# Worked example: a target effective electron mass among crystals that contain sulfur

Which of these 12 crystals that contain sulfur reaches an effective electron mass of 0.710 mₑ, within 0.060 mₑ? Candidates are calculated singly with rVV10 in VASP 6.6.1.

Start from minimum direct gap, known for each candidate from earlier calculations.

```
candidate          minimum direct gap (eV)
H4CSN2 (P2_12_12)                    3.465
ZrPtS4 (P2/m)                        0.838
Ge4PbTe4S (R3m)                      0.865
Ge4TeSe2S (Pm)                       0.721
H15C14SO (P-1)                       0.739
PtSn3S8 (P-3m1)                      1.250
WMo3S8 (P-6m2)                       1.411
PTeS2 (P1)                           0.846
BeSnS2 (P-6m2)                       1.269
InS (R-3m)                           0.344
H4CSN2 (Pmc2_1)                      3.140
PtS2 (CdI2 type)                     0.690
```

Guide: in earlier results for crystals that contain sulfur, the effective electron mass is mostly larger where the minimum direct gap is larger.

1. We start with Ge4PbTe4S: 0.233 mₑ.
2. Too low, so the next pick has a larger minimum direct gap: WMo3S8, 1.411 eV, giving 0.681 mₑ.

The search ends here: this crystal is the one sought, after two runs.